# Setting the pressure to reach a chosen density in Ag3Au3Sb2 (R3m)

For Ag3Au3Sb2 (R3m), we search for the pressure that brings the density to 13.5 g/cm³. A result within 0.1 g/cm³ counts as a match. The method is PBEsol, and the program is VASP. Only the following settings are possible for the runs: 0, 4, 8 and 16 GPa.

The first run is at 0 GPa. It gives 12.7 g/cm³. The result was too low, so the setting had to change. From physics, pressure raises the density. This points to 4 GPa, which gave 13.1 g/cm³. A straight line through the last two runs reaches the target at about 8.0 GPa. The nearest setting we can use is 8 GPa. It gives 13.5 g/cm³. This result is within the tolerance. The search took three runs in total.